At which share of N replaced by S does the lattice parameter a of TaNbN2 (P-3m1) reach 2.9937 Å within 0.0030 Å? Determined by calculations with SevenNet-l3i5 in SevenNet 0.13.0. The available settings are limited to 0, 5.56, 12.5 and 25 %.

First run at 12.5 % gives 2.9693 Å. The value is too low, and the direction is not yet known. A second run at 5.56 % gives 2.9522 Å. A straight line through the last two runs reaches the target at about 22.4 %. The nearest available setting, 25 %, gives 2.9950 Å. That matches 2.9937 Å within tolerance, and the search stops here, after three runs.